For AlAs (zinc blende), I look for the pressure at which the minimum direct gap comes to 2.870 eV, within 0.040 eV, using r2SCAN in VASP. Keep in mind that the setup allows 0, 2, 4 and 8 GPa and nothing else.

The first run, at 0 GPa, gives 2.636 eV.

A value below the target came from the very first run, which used an extreme setting. Only the settings on the opposite side are left, and 2 GPa is tried next, giving 2.851 eV. This meets the target 2.870 eV within the tolerance, so no further runs are needed.